We want the biaxial strain in the (110) plane at which the density of Si (diamond) reaches 2.42 g/cm³, within 0.01 g/cm³, and we find it with PBEsol calculations in VASP 6.6.1. The runs are limited to -3, -1.5, 0, +1.5 and +3 %, and nothing in between.

The first run, at 0 %, gives 2.32 g/cm³. Right now we are too low. Here the physics helps: stretching a crystal usually lowers its density. That points us to -3 %, which gives 2.42 g/cm³. That is within the tolerance, so we stop here after two runs.